Exercise: matching a density within a set of crystals that contain cadmium

Suppose a density of 4.7 g/cm³ is required, within 0.1 g/cm³. Which of 12 crystals that contain cadmium provides it? We calculate candidates one at a time, using Quantum ESPRESSO with vdW-DF3-opt1.

The table gives the known mean atomic mass of the candidates.

```
candidate          mean atomic mass (u)
SrCd2O3 (Cmmm)                    60.07
Cd2HgTe3 (P3m1)                  134.70
Cd2TeSe (P4/nmm)                 107.85
ZnCd3S4 (P-43m)                   66.36
CdSn4S5 (I4)                      74.75
CdAgAuSiSe4 (I-4)                 95.15
LiCdAgSiSe4 (I-4)                 71.40
CdSn4Se5 (I4/m)                   98.21
Cd2HgSe3 (P3m1)                  110.39
ZnInCdCuS4 (I-4)                  60.55
InCdAgSiSe4 (I-4)                 84.88
CdSe (P3_221)                     95.69
```

To guide the choice, we use a trend from earlier results for crystals that contain cadmium: those with a higher mean atomic mass mostly have a higher density.

1. For Cd2HgSe3, the first candidate, the result is 6.4 g/cm³.
2. To bring the result down, the search picks a crystal with a lower mean atomic mass: ZnCd3S4 (66.36 u). It gives 4.7 g/cm³.

That result matches the target of 4.7 g/cm³, and the search stops after two runs.